Which of these 9 crystals of space group P3m1 that contain selenium has a minimum direct gap of 1.468 eV, within 0.040 eV? We calculate the minimum direct gap one candidate at a time with PBEsol+D3 in GPAW. For the geometry, we relied on structures relaxed earlier with PBEsol. The mean atomic mass is already known for every candidate and is listed below.

| candidate | mean atomic mass (u) |
|---|---|
| Zn6TeSe4S | 72.32 |
| Mg4TeSe3 | 57.72 |
| Zn4TeSe3 | 78.25 |
| Cd3Te2Se | 111.90 |
| Mg3Te2Se | 67.85 |
| MgZn2Se3 | 65.33 |
| Zn3Te2Se | 88.39 |
| MgCdSe2 | 73.66 |
| Zn3Cd3SeS5 | 64.39 |

For crystals of space group P3m1 that contain selenium, past results suggest that a smaller minimum direct gap usually comes with a higher mean atomic mass. We pick candidates with that in mind. The search opens with MgCdSe2. Its minimum direct gap is 1.168 eV. The value is too low, so we went for MgZn2Se3, which has a lower mean atomic mass of 65.33 u. It gives 1.451 eV. This crystal meets the target of 1.468 eV, which completes the search.